For InGaZnO4 (R3m), the biaxial strain in the (0001) plane is sought at which the strain normal to the plane amounts to -1.27 %, with a tolerance of 0.20 %. Calculations with PBEsol in VASP serve to find it. The settings open to calculation are restricted to -2.4, -1.2, +1.2 and +2.4 %.

A first calculation is made at -1.2 %, giving 1.15 %. The value obtained so far is too high. Since a crystal that is stretched in a plane usually gets thinner across it, the next run is made at +2.4 %, which gives -2.35 %. If the last two runs are joined by a straight line, the target is reached at about +1.3 %. The nearest setting that can be used is +1.2 %, where the value is -1.17 %. This is within the tolerance, and the search ends.